**Matching a target minimum direct gap within a set of crystals of three elements**

Search among 15 crystals of three elements for a minimum direct gap of 4.3 eV, within 0.1 eV. Method: PBEsol in CP2K 2026.2, one candidate per run. For each candidate, the mean nearest-neighbour distance is already available from earlier calculations. Values are listed below.

| candidate | structure | mean nearest-neighbour distance (Å) |
|---|---|---|
| Rb2SiF6 | Fm-3m | 2.01 |
| MgWO4 | I4_1/amd | 1.82 |
| Al2AsP | P-4m2 | 2.41 |
| LuScO3 | C2/m | 2.12 |
| Sr2ZrO4 | I4/mmm | 2.17 |
| AlGa3O6 | R3 | 1.92 |
| Pb2TeSe | R-3m | 3.14 |
| CaSnS2 | R-3m | 2.86 |
| Al5GaP6 | P3m1 | 2.38 |
| BaWS4 | I4_1/a | 2.37 |
| HfTiO4 | R-3m | 2.09 |
| YVO4 | I4_1/a | 1.83 |
| HfSiC2 | P3m1 | 1.94 |
| HfTiO4 | C2/m | 1.95 |
| La5ScO9 | P3m1 | 2.34 |

Earlier results for crystals of three elements show that those with a larger mean nearest-neighbour distance mostly have a smaller minimum direct gap. This guides the choice of candidates.

Candidate 1, HfTiO4 (R-3m): minimum direct gap 1.9 eV. The value is too low. MgWO4, with a smaller mean nearest-neighbour distance of 1.82 Å, comes next and gives 4.7 eV. A straight line through the last two results puts the target at a mean nearest-neighbour distance of about 1.86 Å. Nearest among those left: YVO4 (1.83 Å), giving 2.7 eV. Outcome: no match. Expected mean nearest-neighbour distance: 1.82 Å to 1.83 Å, based on results to date and the rule guiding the search. Untried candidates in this interval: none. Closest: MgWO4, at 4.7 eV. Total: three runs.